Picking one of the crystals that contain lead by its maximum zone-centre phonon frequency without LO shift

Using PET-MAD-S 1.6 in UPET 0.3.1, the maximum zone-centre phonon frequency without LO shift of 12 crystals that contain lead is calculated one at a time until one comes to 145 cm⁻¹, within 7 cm⁻¹.

We already have the volume per atom of each candidate from earlier calculations. I have listed them here:

```
candidate           volume per atom (Å³)
HgSn2Pb2Te5 (P4mm)                  32.2
HgPb2Se3 (P-3m1)                    27.5
CaPb2Sb2 (P-3m1)                    34.0
SnPbCl2F2 (P4mm)                    20.0
Ca2Ga3Pb3 (P-4m2)                   25.3
Mg3PbF8 (Cmmm)                      11.7
CuPb4Se4S4 (R3m)                    26.6
SnPb2Se3 (Immm)                     28.9
AuHgPbAs2 (Cm)                      24.8
Hg2SnPb2S5 (R3m)                    24.0
HgPbS2 (P4/mmm)                     24.1
HgPb2S3 (P-3m1)                     24.8
```

For crystals that contain lead, earlier results suggest that the volume per atom and the maximum zone-centre phonon frequency without LO shift mostly move in opposite directions: a larger volume per atom tends to mean a lower maximum zone-centre phonon frequency without LO shift. I chose the candidates with this in mind.

1. I started with Hg2SnPb2S5, which gave 230 cm⁻¹.
2. Too high, so the search moved to a larger volume per atom. The next candidate, SnPb2Se3 with 28.9 Å³, gave 126 cm⁻¹.
3. From the two latest results, a straight line suggests a volume per atom of roughly 28.0 Å³. Among the remaining candidates, HgPb2Se3 is closest with 27.5 Å³. Its result was 144 cm⁻¹.

That matches the target of 145 cm⁻¹ within the tolerance, so this is the crystal I was looking for. It took three runs to find it.